Which of 10 crystals that contain magnesium had a formation energy of -2.28 eV/atom, within 0.08 eV/atom? To find out, we calculated the formation energy of one candidate at a time, using r2SCAN+D3(BJ) in the unnamed plane-wave code. Earlier calculations had given us the mean nearest-neighbour distance for each candidate. The table below lists them.

```
candidate	mean nearest-neighbour distance (Å)
Mg2SiGeSe6 (R3)	2.50
MgGeP2 (I-42d)	2.37
MgSn5O6 (Pmm2)	2.13
La2MgGeO6 (R-3)	2.01
MgSc2Se4 (R-3m)	2.54
MgGaInO4 (R3m)	1.98
MgCuBi (half-Heusler)	2.73
Mg2SiGeN4 (I-4)	1.84
LiMgBi (half-Heusler)	2.79
MgBiSbO6 (P4_2nm)	2.01
```

We used a trend seen in earlier results for crystals that contain magnesium: those with a larger mean nearest-neighbour distance mostly had a higher formation energy. This guided which candidate we picked.

1. The search started with Mg2SiGeSe6. The calculation gave -0.67 eV/atom.
2. This was too high, so next we chose a crystal with a smaller mean nearest-neighbour distance: MgGaInO4, whose mean nearest-neighbour distance is 1.98 Å. It gave -2.29 eV/atom.

Its result fell within the tolerance of the target, and we ended the search after two runs.